Among 14 zirconium vacancies, one with a defect formation energy of 4.37 eV, within 0.30 eV, is sought. Calculations with PET-OMat-S in UPET 0.3.1 are run one candidate at a time.

Earlier calculations give the outward shift of the neighbours of each candidate. The table lists these values.

```
candidate  crystal structure                                                                 defect  mean outward shift of neighbours (Å)
ZrC                rock salt                                           Zr vacancy, cell of 31 atoms                                  0.12
ZrMo2               I4_1/amd  Zr vacancy, −0.8% biaxial strain in the (001) plane, cell of 23 atoms                                 -0.01
ZrNbN2                 P-6m2                                           Zr vacancy, cell of 35 atoms                                  0.06
SrZrN2                  R-3m                                           Zr vacancy, cell of 27 atoms                                  0.31
ZrCo2Si2                Fmmm    Zr vacancy, −1% biaxial strain in the (110) plane, cell of 24 atoms                                  0.00
Zr6CN5                  Cmmm                             Zr vacancy (site 3 of 4), cell of 23 atoms                                  0.08
ZrSeS                      –             Zr vacancy (next to 2 S and 4 Se), sheet, cell of 35 atoms                                 -0.28
Y2Zr2O7                Fd-3m                                           Zr vacancy, cell of 43 atoms                                  0.14
Zr4WC5                  R-3m                             Zr vacancy (site 2 of 2), cell of 29 atoms                                  0.12
ZrPd3             Cu3Au type                                           Zr vacancy, cell of 31 atoms                                  0.00
ZrHfCN                  P3m1                                           Zr vacancy, cell of 35 atoms                                  0.13
ZrTiN2                 P-6m2                                           Zr vacancy, cell of 35 atoms                                  0.09
ZrHfN2                 P-6m2                                           Zr vacancy, cell of 47 atoms                                  0.08
ZrHfC2                P4/mmm                                           Zr vacancy, cell of 31 atoms                                  0.11
```

Earlier results for zirconium vacancies show a trend. Those with a larger outward shift of the neighbours mostly have a higher defect formation energy. We use this to guide the choice.

For the Zr vacancy in ZrCo2Si2, the first candidate, the calculated defect formation energy is 4.02 eV. The result is below the target. The next choice is the Zr vacancy in ZrNbN2, with a larger outward shift of the neighbours of 0.06 Å. It gives 2.01 eV. The result for the Zr vacancy in ZrNbN2 went the wrong way. The outward shift of the neighbours is clearly not the only factor. The search goes on. Since the value is too low, we move to a larger outward shift of the neighbours. The candidate is the Zr vacancy in ZrHfCN (0.13 Å), which gives 6.13 eV. The last two results, on a straight line, put the target near 0.10 Å in outward shift of the neighbours. The nearest remaining candidate, the Zr vacancy in ZrHfC2 (0.11 Å), gives 8.77 eV. This goes against the rule of thumb. The Zr vacancy in ZrHfC2 moved the result away from the target, so other factors besides the outward shift of the neighbours matter. The search continues. Since the value is too high, we move to a smaller outward shift of the neighbours. The candidate is the Zr vacancy in Zr6CN5 (0.08 Å), which gives 4.20 eV. The value fits the target within the tolerance. The search ends after five runs.